The search looks among 13 films that contain gallium for one with an ionisation energy of 5.311 eV ± 0.020 eV. Candidates are calculated one by one with PBEsol in GPAW 26.7.0.

For each candidate, the mean nearest-neighbour distance is known from earlier calculations:

```
candidate,crystal structure,film,mean nearest-neighbour distance (Å)
AlGaS3(100),C2/m,15.1 Å,2.293
Al4GaAs5(100),Imm2,8.0 Å,2.441
AlGa2Sb2As(11-20),P3m1,6.4 Å,2.554
Al3Ga2InAs6(010),Cm,6.1 Å,2.468
GaInTl2Se4(110),P2/m,13.6 Å,2.599
AlGaBi2(11-20),P3m1,6.7 Å,2.730
Ga3SbAs2(100),Imm2,4.1 Å,2.452
GaCuTeSe(010),Cc,8.2 Å,2.414
AlGa2SbAs2(100),Pmn2_1,8.2 Å,2.480
GaAs(110),zinc blende,12.1 Å,2.451
GaInSbAs(11-20),P3m1,4.3 Å,2.516
GaSb(11-20),wurtzite,10.8 Å,2.628
Ga2InSbAs2(100),Imm2,6.3 Å,2.521
```

For films that contain gallium, earlier results indicate that the ionisation energy is mostly lower where the mean nearest-neighbour distance is larger. The choice of candidates follows this trend.

1. First, AlGa2SbAs2(100) is calculated. Its ionisation energy is 4.962 eV.
2. That is too low, so a crystal with a smaller mean nearest-neighbour distance comes next: Al4GaAs5(100), with a mean nearest-neighbour distance of 2.441 Å. It gives 5.315 eV.

This value matches the target of 5.311 eV within the tolerance, so the search ends with this crystal.